At which biaxial strain in the (001) plane does the mean nearest-neighbour distance of TaNbP2 (Imm2) come to 2.546 Å? The answer is found by calculations with PBE in VASP. A deviation of up to 0.001 Å is accepted. Runs are possible only at the following settings: -2, -1, 0, +1 and +2 %.

The search starts at 0 %. The result is 2.537 Å. The current value is too low. It is known that stretching a crystal usually moves its atoms apart. The search therefore moves to +1 %, which gives 2.542 Å. A straight line through the last two runs reaches the target at about +1.8 %. The nearest available setting is +2 %. The run at +2 % gives 2.546 Å. This value lies within the tolerance. The search is complete after three runs.

All runs from this workflow are collected in the following table. They appear in the order of execution.

```
strain (%)	mean nearest-neighbour distance (Å)
0	2.537
1	2.542
2	2.546
```